The band gap of crystals of four elements: looking for a match

Here we ask which of 10 crystals of four elements comes within 0.200 eV of a band gap of 6.626 eV. Calculations with HSE06 in VASP are run for one candidate after another. The structures used here come from an earlier relaxation with r2SCAN.

The mean atomic mass of the candidates is already available and is listed here.

```
candidate           mean atomic mass (u)
GaIn2BSb4 (Pm)                     99.65
CsAlC2O6 (R-3)                     27.99
Sr2ZrTiO6 (I4/m)                   41.03
Cd4HgTe2Se3 (Cm)                  114.23
Y3Sc2AlN6 (P2/m)                   38.97
Sc2AlGa3N6 (P2/m)                  34.18
CuCSN (P6_3mc)                     30.41
Ti2SnPb3O9 (P4mm)                  65.34
MgCd5Te4Se2 (P3m1)                104.56
In5SbP2N2 (R3m)                    78.58
```

When choosing among crystals of four elements, it helps that a higher mean atomic mass has mostly gone with a smaller band gap in earlier results for such crystals. We let this guide the search. The first candidate is Cd4HgTe2Se3, and its band gap comes out at 0.984 eV. We are too low, which points to a crystal with a lower mean atomic mass. With 27.99 u, CsAlC2O6 fits, and it gives 6.487 eV. This is the crystal that meets the target, found after two runs.